This section determines the strain along [001] under uniaxial stress at which Ga3Sb2As (I-4m2) has a uniaxial stress of −1.39 GPa, to within 0.10 GPa, using PBEsol calculations in VASP. I could run the calculations only at the following settings: -2.4, -1.2, +1.2 and +2.4 %.

A first run at +1.2 % resulted in 0.77 GPa. The last result was too high, and because more stretching needs more tensile stress, the following run used −1.2 %. It returned −0.68 GPa.

According to a linear estimate, the target lies at about −2.4 %. The run at −2.4 %, as close to this as the settings allow, gave −1.35 GPa. This falls within the tolerance, and the search was complete.